This search asks which biaxial strain in the (001) plane gives Zr2Br3Cl5 (P1) a mean nearest-neighbour distance of 2.446 Å, with a tolerance of 0.001 Å. The answer comes from a series of calculations with PET-MAD-S 1.6+D3(BJ) in UPET. Only -2, -1, 0, +1 and +2 % are available as settings for the runs, and any answer must be chosen from among them.

The first run is made at 0 % and gives a value of 2.442 Å. Because the current value is too low, we need to push it the other way. Here a basic physical fact helps: stretching a crystal usually moves its atoms apart. Following it, we choose +2 % and obtain 2.448 Å. A straight line through the last two runs reaches the target at about +1.3 %. The nearest setting available is +1 %, and it gives 2.445 Å. The result lies within the tolerance, which means the search is finished. Reaching 2.446 Å took three runs.